# The density of RbNbF3 (cubic perovskite) as a function of pressure

This exercise finds the pressure giving RbNbF3 (cubic perovskite) a density of 4.92 g/cm³, within 0.04 g/cm³. All runs are PBE calculations in VASP 6.6.1. Only the settings 0, 4, 8, 12 and 16 GPa are available for runs.

A first run at 0 GPa returns 4.69 g/cm³.

So far the result is too low. We know that pressure raises the density. This points to 8 GPa as the next setting, which gives 5.14 g/cm³.

From the last two runs, a linear estimate gives roughly 4.1 GPa. The nearest setting is 4 GPa, with a result of 4.94 g/cm³.

The result lies within the tolerance, and the target of 4.92 g/cm³ is met after three runs.

The table gives each of these runs in the order in which they were carried out.

<table>
<tr><th>pressure (GPa)</th><th>density (g/cm³)</th></tr>
<tr><td>0</td><td>4.69</td></tr>
<tr><td>8</td><td>5.14</td></tr>
<tr><td>4</td><td>4.94</td></tr>
</table>